Which of the crystals that contain sulfur meets a density of states at the Fermi level target

Target density of states at the Fermi level 0.97 states/eV per atom, tolerance 0.04 states/eV per atom, among 9 crystals that contain sulfur. Calculations one candidate at a time, LDA in PySCF. Geometries come from an earlier relaxation with PBE+D3(BJ). The mean atomic mass is already known for each candidate:

| candidate | mean atomic mass (u) |
|---|---|
| SnSeS (P6_3mc) | 76.58 |
| ReSeS (P6_3mc) | 99.08 |
| ReWSe2S2 (P-6m2) | 98.69 |
| NbSeS (P6_3mc) | 67.98 |
| CdSiS3 (P3m1) | 47.34 |
| ReSnSe2S2 (P3m1) | 87.83 |
| NbSnSeS3 (Pm) | 64.46 |
| NbTeS (P-6m2) | 84.19 |
| TaTeS (P-6m2) | 113.54 |

Among crystals that contain sulfur, those with a higher mean atomic mass have mostly had a higher density of states at the Fermi level in earlier results. The choice follows this trend. Run 1: NbTeS. Result 1.34 states/eV per atom. A lower mean atomic mass should lower the result. Candidate NbSeS (67.98 u) gives 0.98 states/eV per atom. That matches the target within tolerance. The search ends with this crystal.